For MoSeS (R3m), we search for the strain along [11-20] under uniaxial stress that gives a transverse strain of −0.42 % within 0.04 %, calculating each setting with MACE-MPA-0+D3(BJ) in MACE. Keep in mind that calculations are available only at -2, -1, +1 and +2 %, so the answer has to be one of these settings.

At −2 %, the first calculation yields 0.46 %. So far the result is too high. Recall that a crystal that is stretched in one direction usually shrinks across it. Following that, we try −1 % next and obtain 0.22 %. A straight line through the last two runs reaches the target at about +1.7 %. The nearest available setting is +2 %, which gives −0.41 %. This is within the tolerance, so the search stops here.